**Crystals that contain oxygen screened for Young's modulus**

Which of 12 crystals that contain oxygen has a Young's modulus of 39.4 GPa, within 8.0 GPa? The Young's modulus is calculated with PBE+D3 in SIESTA, one candidate at a time.

We start from earlier calculations of the formation energy. The table gives it for every candidate.

| candidate | structure | formation energy (eV/atom) |
|---|---|---|
| LiBiO3 | R-3c | −1.19 |
| AlGa2InO6 | R3 | −2.06 |
| CdSnO3 | R32 | −1.45 |
| LiBiO3 | R-3 | −1.20 |
| Ba2ZnHgO4 | P4/mmm | −1.87 |
| Bi2IBrO2 | P4mm | −1.23 |
| ZnO | wurtzite | −1.49 |
| Sb2IBrO2 | P4mm | −1.09 |
| LiAuO | I4/mmm | −0.98 |
| SiCO4 | C222_1 | −1.84 |
| In2Ag3BiO6 | C2/m | −1.05 |
| MgZnAl4O8 | F-43m | −2.91 |

We rely on a trend seen in crystals that contain oxygen. There, the Young's modulus is mostly lower when the formation energy is higher. The trend applies only to crystals that contain oxygen.

1. First comes ZnO. The calculated Young's modulus is 89.8 GPa.
2. The result is above the target, so we pick a crystal with a higher formation energy. This is Sb2IBrO2, with −1.09 eV/atom. It yields 38.7 GPa.

This is within the tolerance. The search is complete.